**Which strain along [001] under uniaxial stress gives ZrSnS4 (P2/m) the wanted maximum zone-centre phonon frequency without LO shift**

For ZrSnS4 (P2/m), the strain along [001] under uniaxial stress that gives a maximum zone-centre phonon frequency without LO shift of 332.2 cm⁻¹, within 0.6 cm⁻¹, is sought here with LDA in CP2K 2026.2. The accessible settings are limited to -2, -1, 0, +1 and +2 %, and no intermediate values can be run.

The search starts at 0 %, which gives 335.4 cm⁻¹. Too high so far. With only one run the direction is unknown, so −2 % is tried next and gives 342.2 cm⁻¹. Next, a linear estimate through the last two runs gives about +0.9 %, so the run is made at +1 %, the nearest available. It gives 332.5 cm⁻¹. Here the result falls within the tolerance, which concludes the search.

In order of execution, the runs discussed so far are summarized below.

| strain (%) | max. phonon at Γ, no LO shift (cm⁻¹) |
|---|---|
| 0 | 335.4 |
| −2 | 342.2 |
| 1 | 332.5 |